### Searching crystals that contain silicon for a target density of states at the Fermi level

Among 11 crystals that contain silicon, the aim is to find one with a density of states at the Fermi level of 0.14 states/eV per atom, within 0.03 states/eV per atom, by calculating the density of states at the Fermi level with PBEsol in FLEUR for one candidate after another. Before these calculations, the structures were relaxed with another method, PBE. Listed below is the mean atomic mass of every candidate, which is known in advance.

```
candidate,structure,mean atomic mass (u)
MoSiGe,I4mm,65.55
ZrVSi2,Cmmm,49.58
PtIrSi2,Pmn2_1,110.87
RuSi2,fluorite,52.41
TiSi2,Immm,34.68
CoSi2,fluorite,38.37
TiSi2,fluorite,34.68
VSiGe,I4mm,50.55
NiPtSi2,Pmc2_1,77.49
SiSn,rock salt,73.40
SiSn,Cm,73.40
```

Earlier results for crystals that contain silicon show that those with a higher mean atomic mass mostly have a lower density of states at the Fermi level, which guides the choice among these candidates. For SiSn (rock salt), the first candidate, the result is 0.54 states/eV per atom. Since the result is too high, the next candidate has a higher mean atomic mass. This is PtIrSi2, at 110.87 u, and it gives 0.13 states/eV per atom. The crystal thus meets the target within the tolerance, and the search ended.